Goal: among 15 crystals that contain potassium, find one with an elastic constant C11 of 285 GPa within 9 GPa. The elastic constant C11 is computed with SevenNet-l3i5 in SevenNet 0.13.0 for one candidate after another.

I collected the volume per atom of the candidates from earlier calculations in the following table.

| candidate | structure | volume per atom (Å³) |
|---|---|---|
| KBiF6 | P4_2/mcm | 18.8 |
| K2LiOs2O6 | R-3 | 14.1 |
| K5AgSe3 | P-62m | 37.1 |
| KRu2BiO6 | P4/mmm | 12.5 |
| KCeRu2O6 | P4/mmm | 12.4 |
| KBe2BCl2O3 | R32 | 16.9 |
| KCuF2 | P4/mmm | 15.9 |
| K5CuSe3 | P-62m | 35.6 |
| KInSe2 | R-3m | 28.2 |
| Cs3K2AgSb2 | R-3m | 43.6 |
| KCuCl2 | P4/mmm | 24.2 |
| K5Br4Cl | I4/mmm | 36.8 |
| KN3 | R-3m | 21.4 |
| KNaTaNbO6 | R3 | 13.1 |
| KYF4 | R-3m | 16.6 |

Earlier results for crystals that contain potassium show that those with a larger volume per atom mostly have a lower elastic constant C11. This relation guides the choice among the candidates.

First run: KInSe2, giving 57 GPa. Since the result is below the target, I picked a crystal with a smaller volume per atom: KCeRu2O6, at 12.4 Å³. It gives 290 GPa. This crystal meets the criterion, so I stopped after two runs.